Our aim was to find a candidate among 11 crystals that contain oxygen with a bulk modulus within 5 GPa of 25 GPa. The calculations were done one crystal at a time in SevenNet with SevenNet-0.

We start from the volumes per atom of the candidates, which were calculated before:

```
candidate             volume per atom (Å³)
AlIn3O6 (R32)                        12.06
SrLi2TaNbO7 (P4/mmm)                 12.31
ZrSiO4 (I4_1/amd)                    11.32
SnO2 (fluorite)                      11.36
Na2MgGeO4 (C2/m)                     10.68
CaV2PbO6 (P4/mmm)                    11.82
MgSiO3 (Ibam)                        14.39
In2CO (P3m1)                         16.93
K2O (antifluorite)                   22.57
ZnO (zinc blende)                    12.42
RbAlO2 (Pna2_1)                      16.16
```

Previous results for crystals that contain oxygen suggest that the volume per atom and the bulk modulus tend to move in opposite directions: a larger volume per atom mostly means a lower bulk modulus. We let this guide our choice.

The first candidate is MgSiO3, and its bulk modulus comes out as 116 GPa. Since this is too high, the next candidate should have a larger volume per atom. We chose In2CO (16.93 Å³) and got 109 GPa. The value is above the target, so we picked K2O, which has a larger volume per atom (22.57 Å³). Its result is 27 GPa. So this is the crystal we were looking for.